# Determination of the share of Te replaced by S at which AgInTe2 (I-42d) attains a specified lattice parameter a

This entry documents a search for the share of Te replaced by S at which AgInTe2 (I-42d) attains a lattice parameter a of 6.44 Å (tolerance 0.03 Å), using PBEsol in VASP. The search is restricted to the computed settings, namely 0, 25, 50, 75 and 100 %.

A first calculation at 75 % gives 5.95 Å. Being too low, the result calls for a second run. With no direction known from one run, 25 % is chosen, giving 6.27 Å. The last step moved in the right direction but not far enough. The next run, at 0 %, gives 6.43 Å. As the result falls within the tolerance, the search is complete.